At which pressure does the effective hole mass of NaCl (rock salt) come to 1.104 mₑ, within a tolerance of 0.010 mₑ? To answer this, a series of revPBE calculations was run in Elk. The geometries were not relaxed anew here, but taken from an earlier relaxation with PBEsol. Calculations are available only at 0, 2, 4, 6 and 8 GPa, so the answer can be given only in terms of these settings.

The first run, at 0 GPa, gives 1.341 mₑ. With the first run at one end of the range producing a value that was too high, only settings lying on one side were left to examine. Of these, 4 GPa came next, and the result was 1.194 mₑ.

Drawing a straight line through the two most recent runs places the target at roughly 6.4 GPa, so the next run is made at the nearest available setting, 6 GPa, and gives 1.147 mₑ. A linear estimate from the two latest runs gives about 7.8 GPa for the target, and the nearest available setting, 8 GPa, produces 1.109 mₑ. The result is thus within the tolerance, which concludes the search after four runs.